The aim is to find the strain along [001] under uniaxial stress at which the transverse strain of LaRu4P12 (Im-3) reaches 0.255 %, within 0.030 %. This is determined by calculations with PBEsol in the unnamed plane-wave code. Results may be obtained at -1, -0.5, +0.5 and +1 %, but not at intermediate or other settings.

A first calculation at +0.5 % gives a value of −0.128 %. At this stage the result was too low. It is known that a crystal that is stretched in one direction usually shrinks across it. Accordingly, the search moved to −0.5 %, where the calculated value was 0.134 %. A linear estimate from the last two runs places the target near −0.96 %. The closest available setting is −1 %, which gives 0.270 %. As this is within the tolerance of the target value, no further runs were made. The search required three runs.